Target: a basal-plane product of resistivity and mean free path of 13.421 ×10⁻¹⁶ Ω m² within 0.900 ×10⁻¹⁶ Ω m², among 8 crystals that contain lithium. Each candidate is calculated in turn with PBEsol in the unnamed plane-wave code. The volume per atom of each candidate is known from earlier calculations:

| candidate | structure | volume per atom (Å³) |
|---|---|---|
| Li3Al2 | R-3m | 15.9 |
| Li3Ga2 | R-3m | 14.6 |
| LiLaSi | P6_3/mmc | 22.4 |
| LiTiS2 | P-3m1 | 15.3 |
| LiPt | WC type | 13.5 |
| SrLiO2 | P4/mmm | 13.0 |
| LiAg | WC type | 15.8 |
| LiAu | NiAs type | 18.1 |

Among crystals that contain lithium, those with a larger volume per atom have mostly had a larger basal-plane product of resistivity and mean free path in earlier results, and the choice of candidates follows this. SrLiO2 comes first and gives 7.268 ×10⁻¹⁶ Ω m². Too low, hence a larger volume per atom. LiPt, at 13.5 Å³, gives 7.249 ×10⁻¹⁶ Ω m². With LiPt, the result moves away from the target despite its volume per atom. The search proceeds. To bring the value up, Li3Ga2 with a larger volume per atom (14.6 Å³) is calculated next: 14.036 ×10⁻¹⁶ Ω m². With the result inside the tolerance of the target, this crystal is the one sought. The search took three runs.